A series of PBEsol calculations with GPAW was used to identify the strain along [010] under uniaxial stress at which the mean nearest-neighbour distance of Al3Ga3As2P4 (Pmm2) comes to 2.3963 Å, within 0.0005 Å. Calculations are available only at the following settings: -1, 0, +1 and +2 %.

We began at +1 %, which yields 2.3939 Å. It is known that stretching a crystal usually moves its atoms apart. As the value so far was too low, the search moved to +2 %, where the result was 2.3960 Å. With the target of 2.3963 Å reproduced within the tolerance, the search is complete.